Which of 10 crystals of space group Cmcm has a band gap of 3.5 eV, within 0.2 eV? The band gap is calculated with LAK in VASP 6.6.1, one candidate at a time. The crystal structures used here come from relaxations done with PBE. The mean atomic mass of each candidate is already known:

| candidate | mean atomic mass (u) |
|---|---|
| MgTi2O5 | 25 |
| SrCaTi2O6 | 32 |
| NiAgAu2Sn2 | 133 |
| ZrCu | 77 |
| MgHf2O5 | 58 |
| AgBF4 | 32 |
| MgZr2O5 | 36 |
| CuBF4 | 25 |
| Ge | 73 |
| CuAgAu2Sn2 | 134 |

For crystals of space group Cmcm, a higher mean atomic mass has mostly gone with a smaller band gap in earlier results. This guides the choice here. For SrCaTi2O6, taken first, the calculated band gap is 2.6 eV. Too low, so next a crystal with a lower mean atomic mass: MgTi2O5 (mean atomic mass 25 u), which gives 3.4 eV. This is the crystal sought (target 3.5 eV). Search stopped after two runs.